Selecting a crystal by electron affinity among films with (10-10) faces

Target: an electron affinity of 3.980 eV within 0.030 eV. Candidates: 8 films with (10-10) faces. Calculations: PW91, GPAW 26.7.0, one at a time. All structures were first relaxed with PBE.

Band gap of the candidates, from earlier calculations:

| candidate | crystal structure | film | band gap (eV) |
|---|---|---|---|
| ZnTe(10-10) | wurtzite | 7.5 Å | 1.715 |
| CdZnS2(10-10) | P6_3mc | 6.9 Å | 1.476 |
| Al2GaB3P3N3(10-10) | P31m | 4.8 Å | 1.492 |
| Ga5InAs3P3(10-10) | P31m | 12.0 Å | 1.273 |
| MgTe(10-10) | wurtzite | 8.0 Å | 2.490 |
| AlN(10-10) | – | 14 Å, Al at the surface | 2.701 |
| Al4InN5(10-10) | – | 14 Å, In at the surface | 0.714 |
| CdTe(10-10) | wurtzite | 16.1 Å | 1.093 |

Among films with (10-10) faces, a larger band gap has mostly gone with a smaller electron affinity in earlier results. The choice of candidate follows this trend.

Starting with MgTe(10-10), the electron affinity comes out as 3.395 eV. Below the target, so the choice moves to a smaller band gap. Al2GaB3P3N3(10-10) (1.492 eV) gives 3.979 eV. The target is 3.980 eV, and this crystal meets it. Total: two runs.